Which of the crystals of three elements has the wanted volume per atom

Using PBE in VASP, we calculate the volume per atom of 12 crystals of three elements one by one until a value of 11.6 Å³, within 0.8 Å³, is found. Before the search begins, the mean atomic mass is known for all candidates. The values are listed below.

<table>
<tr><th>candidate</th><th>structure</th><th>mean atomic mass (u)</th></tr>
<tr><td>NdAgO4</td><td>F-43m</td><td>52.68</td></tr>
<tr><td>ScGa5S</td><td>F-43m</td><td>60.80</td></tr>
<tr><td>Al3Si2B</td><td>P6/mmm</td><td>24.65</td></tr>
<tr><td>W2IF</td><td>P4/mmm</td><td>128.39</td></tr>
<tr><td>Sr2NbH4</td><td>Fmmm</td><td>38.88</td></tr>
<tr><td>GeSn3Se</td><td>P4mm</td><td>101.55</td></tr>
<tr><td>NaCrO2</td><td>R-3m</td><td>26.75</td></tr>
<tr><td>Ti2TaSi3</td><td>P4/mmm</td><td>60.16</td></tr>
<tr><td>ScTi3N3</td><td>Pm-3m</td><td>32.94</td></tr>
<tr><td>LaTiH3</td><td>P4/mmm</td><td>37.96</td></tr>
<tr><td>In3SbTe2</td><td>P6mm</td><td>120.24</td></tr>
<tr><td>BSb2As3</td><td>P6/mmm</td><td>79.85</td></tr>
</table>

We know from earlier results that, within crystals of three elements, a higher mean atomic mass usually comes with a larger volume per atom, and we let this guide the choice. Starting with GeSn3Se, we obtain a volume per atom of 29.4 Å³. We are above the target, so a crystal with a lower mean atomic mass comes next. For ScTi3N3, with 32.94 u, the value is 11.4 Å³. This crystal therefore meets the target of 11.6 Å³ within the tolerance, and the search ends after two runs.